Looking for the right ionisation energy among films with (010) faces

Here the goal is an ionisation energy of 4.5 eV, to within 0.1 eV, and the candidates are 10 films with (010) faces. Using PBE in CP2K, we calculate them one at a time.

The table below collects the mean nearest-neighbour distance of each candidate, taken from earlier calculations.

| candidate | crystal structure | film | mean nearest-neighbour distance (Å) |
|---|---|---|---|
| SnS(010) | Pnma | 8.1 Å | 2.58 |
| Cd2SnO4(010) | – | 10 Å, Cd at the surface | 2.14 |
| KYC4(010) | C2/m | 7.7 Å | 1.74 |
| In3Sb2As(010) | Imm2 | 13.5 Å | 2.75 |
| HfTiO4(010) | P2_1/m | 3.6 Å | 1.87 |
| GeSnO4(010) | P2_1/c | 9.3 Å | 1.92 |
| SnSiO4(010) | Cmmm | 6.4 Å | 1.87 |
| HfO2(010) | P2_1/c | 10.3 Å | 2.02 |
| YTaO4(010) | P2_1/c | 9.9 Å | 1.95 |
| Ta2O5(010) | Pmmn | 13.0 Å | 1.90 |

Previous results give us a rule of thumb for films with (010) faces. When their mean nearest-neighbour distance is larger, their ionisation energy is mostly lower, and this guides the choice. Our first calculation, for Ta2O5(010), gives 5.5 eV. That is too high, so the next pick has a larger mean nearest-neighbour distance: Cd2SnO4(010), at 2.14 Å. It gives 5.8 eV. The result for Cd2SnO4(010) moved away from the target, against the rule of thumb, so the mean nearest-neighbour distance is not all that counts. The search goes on. Next, because the value is too high, comes SnS(010), whose mean nearest-neighbour distance of 2.58 Å is larger. Its result is 5.2 eV. The result is above the target, so we turn to a crystal with a larger mean nearest-neighbour distance, namely In3Sb2As(010) (2.75 Å), which gives 4.5 eV. This crystal fits the target of 4.5 eV, and the search ends here.